### Finding the share of Pt replaced by Au that gives SrPtAs (P6_3/mmc) the wanted volume per atom

The goal is to find the share of Pt replaced by Au at which the volume per atom for SrPtAs (P6_3/mmc) comes to 24.57 Å³, within 0.06 Å³. I ran PBE calculations in the unnamed code at several settings. Runs are limited to 0, 25, 62.5, 75 and 100 %, and no other settings are available.

The first setting tried is 100 %, which gives 25.39 Å³. Since the first run used an extreme setting and its value was too high, the search can only move one way from there. The next run, with 75 %, gave 25.15 Å³.

A straight line through the last two runs hits the target at about 15 %. The nearest setting available is 25 %, which gives 24.55 Å³. That's within the tolerance, so the search is done.